**A search among crystals of space group Cmcm for a chosen product of resistivity and mean free path**

Which of 13 crystals of space group Cmcm has a product of resistivity and mean free path of 15.53 ×10⁻¹⁶ Ω m², within 0.90 ×10⁻¹⁶ Ω m²? To find out, I calculated the product of resistivity and mean free path of the candidates one at a time with r2SCAN in the unnamed code. For each candidate, the volume per atom has been calculated previously and is given in the following table.

```json
[
  {"candidate": "AlCu2", "volume per atom (Å³)": 12.3},
  {"candidate": "Rh2W", "volume per atom (Å³)": 14.3},
  {"candidate": "NiCu2", "volume per atom (Å³)": 11.1},
  {"candidate": "TaB", "volume per atom (Å³)": 11.2},
  {"candidate": "KSn", "volume per atom (Å³)": 41.0},
  {"candidate": "ScGe", "volume per atom (Å³)": 19.1},
  {"candidate": "ZrSi", "volume per atom (Å³)": 17.6},
  {"candidate": "TaGe", "volume per atom (Å³)": 16.7},
  {"candidate": "Ir2W", "volume per atom (Å³)": 14.6},
  {"candidate": "ScSi", "volume per atom (Å³)": 18.1},
  {"candidate": "CaGe", "volume per atom (Å³)": 24.6},
  {"candidate": "WB", "volume per atom (Å³)": 10.3},
  {"candidate": "NbC", "volume per atom (Å³)": 12.4}
]
```

The search was guided by a trend seen in earlier results for crystals of space group Cmcm, namely that a larger volume per atom mostly comes with a larger product of resistivity and mean free path. The search began with NiCu2, which gave 10.64 ×10⁻¹⁶ Ω m². Since this falls short of the target, I turned to a crystal with a larger volume per atom, namely Ir2W (14.6 Å³), and obtained 12.42 ×10⁻¹⁶ Ω m². A straight line through the last two results puts the target at a volume per atom of about 20.7 Å³. Of the candidates left, ScGe comes nearest, at 19.1 Å³, and it gave 15.86 ×10⁻¹⁶ Ω m². This crystal is therefore the one sought, found after three runs.